Calculations with PET-MAD-S 1.6 in UPET are used to identify which of 14 crystals that contain mercury reaches a Young's modulus of 11 GPa, within 1 GPa, by taking the candidates one at a time.

Before the search begins, it helps to recall the mean nearest-neighbour distance of each candidate, which earlier calculations have already provided. These values are given in the following table.

```json
[
  {"candidate": "Li3Hg", "structure": "Fm-3m", "mean nearest-neighbour distance (Å)": 2.812},
  {"candidate": "Zn3Hg3Se2S4", "structure": "P3m1", "mean nearest-neighbour distance (Å)": 2.438},
  {"candidate": "Zn2CdHgS4", "structure": "P3m1", "mean nearest-neighbour distance (Å)": 2.410},
  {"candidate": "MgZn6HgS8", "structure": "P3m1", "mean nearest-neighbour distance (Å)": 2.358},
  {"candidate": "Cd3Hg5S8", "structure": "P3m1", "mean nearest-neighbour distance (Å)": 2.558},
  {"candidate": "CaHgI3", "structure": "R3c", "mean nearest-neighbour distance (Å)": 3.145},
  {"candidate": "Hg2SeS", "structure": "R-3m", "mean nearest-neighbour distance (Å)": 2.809},
  {"candidate": "CsHgF3", "structure": "cubic perovskite", "mean nearest-neighbour distance (Å)": 2.483},
  {"candidate": "Cd4Hg3Te6Se", "structure": "Cm", "mean nearest-neighbour distance (Å)": 2.792},
  {"candidate": "Hg2TeS", "structure": "P3m1", "mean nearest-neighbour distance (Å)": 2.660},
  {"candidate": "MgCd2HgS4", "structure": "Amm2", "mean nearest-neighbour distance (Å)": 2.504},
  {"candidate": "Cs2CdHgCl6", "structure": "Fm-3m", "mean nearest-neighbour distance (Å)": 2.848},
  {"candidate": "Hg2SeS", "structure": "Cm", "mean nearest-neighbour distance (Å)": 2.600},
  {"candidate": "HgSe", "structure": "zinc blende", "mean nearest-neighbour distance (Å)": 2.685}
]
```

For crystals that contain mercury, earlier results suggest that the mean nearest-neighbour distance and the Young's modulus tend to move in opposite directions: a larger mean nearest-neighbour distance mostly comes with a lower Young's modulus. This guides the choice of candidates.

The search begins with Zn2CdHgS4, which yields 57 GPa. Since the value lies above the target, we turn to a crystal with a larger mean nearest-neighbour distance, namely CaHgI3 with 3.145 Å, and obtain 11 GPa. This is within the tolerance around the target of 11 GPa, so the crystal sought has been found.